**Finding the right share of N replaced by As for a chosen shear modulus in BN (zinc blende)**

For BN (zinc blende), the aim is a shear modulus of 326 GPa, within 30 GPa. The question is what share of N replaced by As gets there, and PBEsol calculations in VASP answer it. Runs are possible at 0, 25, 50, 75 and 100 %, and at no other settings.

The search opens at 50 %, with a result of 175 GPa. That is too low, and one run does not show which way to go, so a second run is made at 75 %. It gives 148 GPa.

Since the last step took the value away from the target, the next calculation goes the opposite way, to 25 %. It returns 237 GPa. Closer, but not close enough. Pushing on to 0 % gives 388 GPa. The search ends without a match. The settings 0 % and 25 % are neighbours, and the target of 326 GPa lies between their results, yet neither comes within the tolerance. The closer of the two is 0 %, with 388 GPa, and a straight line between the two results reaches the target at about 10 %.